**Density of V6GaSi (Pm-3) as a function of biaxial strain in the (001) plane**

The biaxial strain in the (001) plane at which the density of V6GaSi (Pm-3) reaches 6.772 g/cm³, within 0.020 g/cm³, is sought by calculations with PBEsol in GPAW 26.7.0. No settings other than -4.5, -3, -1.5 and 0 % can be used for runs.

The search is started at 0 %, where 6.448 g/cm³ is obtained. Because stretching a crystal usually lowers its density, and the value so far is too low, the search was moved to −3 %. A value of 6.644 g/cm³ was found. From a straight line through the two most recent results, the target is expected near −5.0 %. At −4.5 %, the closest available setting, 6.762 g/cm³ is obtained. The result is close enough to 6.772 g/cm³, so the search is ended. In total, three runs were made.